Using r2SCAN in VASP, the thickness of a film with (110) faces was adjusted from run to run to bring the work function of Si3C (Imm2) to 4.63 eV, within 0.01 eV. The available settings are limited to 6.5, 9.7, 12.9 and 16.1 Å.

Run 1 is at 12.9 Å and gives 4.65 eV.

This is too high, and a single run does not show which direction to take, so a second run is made at 9.7 Å. It gives 4.68 eV.

The result moved further from the target. A run on the opposite side, at 16.1 Å, gives 4.62 eV.

This is within the tolerance of the target, so the search ends here.